We are looking among 10 crystals of four elements for one with a band gap of 4.9 eV, give or take 0.2 eV. Each candidate is calculated separately with HSE06@PBE in GPAW. The atoms sit where a prior PBE relaxation put them.

Listed below is the known mean atomic mass for each of the candidates.

```
candidate	mean atomic mass (u)
GePbB2O6 (R-3)	40
ZrTa2CdO8 (Cm)	58
Mg2HfSiO6 (R3)	35
TaNb3N4O4 (Cm)	48
Ba2Hf2N3F3 (P-4m2)	73
ZnHgPb6Se8 (P2/m)	134
Ba2NbInO6 (P4/mmm)	58
Al2Ga2Sb3As (C2)	79
CsBaI2Cl (P4/mmm)	112
BaSrHf2O6 (P4/nbm)	68
```

We can use what is known for crystals of four elements. In earlier results, those with a higher mean atomic mass mostly had a smaller band gap, so that is how we pick.

We start with TaNb3N4O4: 3.0 eV. The result falls short, so we pick Mg2HfSiO6, whose mean atomic mass is lower at 35 u. We get 6.7 eV. Fit a straight line to the last two results and the target falls at a mean atomic mass of roughly 41 u. We take GePbB2O6, with 40 u, and get 5.0 eV. So this crystal is the one we were looking for.